### Searching crystals that contain barium for a target exciton binding energy

We want to find, among 14 crystals that contain barium, one with an exciton binding energy of 0.95 eV, give or take 0.07 eV. Candidates are calculated one after another with HSE06+BSE in VASP. Structures were not relaxed in these runs but taken from a prior relaxation with HSE06.

Earlier calculations give the following refractive indices at 589 nm with excitons for the candidates.

| candidate | structure | refractive index at 589 nm, with excitons |
|---|---|---|
| Ba2TaAlO6 | Fm-3m | 2.131 |
| Ba3Zr2PbO9 | P-3m1 | 2.268 |
| BaSrZr2O6 | Imm2 | 2.213 |
| Ba2Al3InO8 | P3 | 1.812 |
| Ba2ZrTiO6 | P4mm | 2.274 |
| BaTiO3 | R3m | 2.421 |
| BaSnF6 | R-3m | 1.581 |
| Ba2Al3GaO8 | P3 | 1.771 |
| BaGeF6 | R-3m | 1.562 |
| BaTiO3 | Amm2 | 2.377 |
| BaMoO4 | I4_1/a | 1.939 |
| BaBr2 | fluorite | 1.984 |
| Ba2ZrTiO6 | Cmcm | 2.348 |
| Ba3Zr2TiO9 | P-3m1 | 2.343 |

For crystals that contain barium, previous results suggest that the exciton binding energy is usually smaller when the refractive index at 589 nm with excitons is higher. This steers the search.

The first candidate is Ba3Zr2PbO9, and its exciton binding energy comes out as 0.72 eV. The result is too low. Choosing a lower refractive index at 589 nm with excitons, we take Ba2TaAlO6, whose refractive index at 589 nm with excitons is 2.131, and get 0.96 eV. This crystal is the one sought, which ends the search after two runs.